### The mean nearest-neighbour distance of crystals with the rock-salt structure: locating a target value

The task is to find, among 14 crystals with the rock-salt structure, a crystal whose mean nearest-neighbour distance is 2.5999 Å. A deviation of 0.0400 Å is allowed. The calculations use r2SCAN-L in VASP, one crystal after another.

The table lists the known mean atomic mass of each candidate.

```
candidate,mean atomic mass (u)
InTe,121.2
AlS,29.5
CuO,39.8
TaO,98.5
PbS,119.6
PdTe,117.0
TaGe,126.8
MgO,20.2
ZnS,48.7
ZnO,40.7
CaO,28.0
AlP,29.0
TaC,96.5
ZrN,52.6
```

To choose, we look at earlier results for crystals with the rock-salt structure. There, a larger mean nearest-neighbour distance mostly goes with a higher mean atomic mass.

Start with ZnS. Its mean nearest-neighbour distance is 2.5386 Å. The result lies below the target. So we turn to ZrN, which has a higher mean atomic mass of 52.6 u. Its value is 2.2959 Å. The value for ZrN went away from the target. The mean atomic mass is clearly not the only factor. The search continues. We are too low. A crystal with a higher mean atomic mass should help. TaO has 98.5 u and gives 2.2447 Å. For TaO the value moved the wrong way. The rule of thumb fails here. The mean atomic mass alone does not decide the result. We continue. We are too low. A crystal with a higher mean atomic mass should help. TaGe has 126.8 u and gives 2.6240 Å. This crystal is the one we were looking for.